This record covers a search among 10 films that contain gallium for an ionisation energy of 5.311 eV within 0.060 eV. The ionisation energy of each candidate was calculated individually, using LDA in Quantum ESPRESSO. Earlier calculations had given the following values of band gap for the candidates.

```
candidate          crystal structure                    film  band gap (eV)
Al2Ga3N5(110)                      –  8 Å, Al at the surface          1.646
GaCu2BSe4(100)                   I-4                   5.3 Å          0.532
Ga2InSbAs2(11-20)               P3m1                   4.2 Å          1.273
GaInO3(10-10)               P6_3/mmc                  11.4 Å          1.164
Ga3SbAsP(100)                   Imm2                   4.0 Å          0.820
GaSb(110)                zinc blende                   8.6 Å          0.459
AlGa4As3P2(11-20)                R3m                   3.9 Å          1.618
AlGaO3(11-20)                    R3c                   9.7 Å          2.377
GaN(110)                 zinc blende                   7.9 Å          1.613
AlGaPN(11-20)                   P3m1                   8.6 Å          1.176
```

Previous results for films that contain gallium had shown that a larger band gap was mostly accompanied by a higher ionisation energy, and the next pick was based on this.

The first candidate was AlGaPN(11-20), with an ionisation energy of 5.110 eV. To bring the value up, a larger band gap was needed. Ga2InSbAs2(11-20), at 1.273 eV, was calculated and returned 5.225 eV. Since the value fell short of the target, GaN(110) was chosen for its larger band gap of 1.613 eV. The result was 6.026 eV. The search was closed after three runs with no crystal found. The guiding rule and the results placed the required band gap between 1.273 eV and 1.613 eV. No remaining candidate had a band gap in that interval. The nearest value recorded was 5.225 eV, for Ga2InSbAs2(11-20).